Problem: at which strain along [110] under uniaxial stress does the uniaxial stress of InSb (zinc blende) reach -0.96 GPa, to within 0.09 GPa? We answer this with MACE-MPA-0 calculations in MACE. Keep in mind that calculations are available only at -2, -1, +1 and +2 %, so the answer has to be one of these settings.

We start at +2 % and obtain 0.87 GPa. So far the result is too high. Recall that more stretching needs more tensile stress. Following that, we try +1 % next and obtain 0.45 GPa.

Drawing a straight line through the last two results, we expect the target at about -2.4 %. The nearest setting we can use is -2 %, and it gives -0.99 GPa. The result lies within the tolerance, and we are done.